Target: a density of states near the Fermi level of 1.78 states/eV per atom for Hf (hcp), with a tolerance of 0.03 states/eV per atom. The setting to vary is the thickness of a film with (0001) faces, and the calculations use PBEsol in FLEUR. All structures used here come from a prior relaxation with r2SCAN. We can only run the calculations at 7.5, 10, 12.5 and 15 Å.

We start at 15 Å and get 1.10 states/eV per atom. The value from the first run, made at the extreme setting, is too low. With only one direction left, we take 10 Å next. The result is 1.30 states/eV per atom. We keep going in the same direction, to 7.5 Å, since the last step did not go far enough. The result is 1.78 states/eV per atom. That result is close enough to the target of 1.78 states/eV per atom, and we stop after three runs.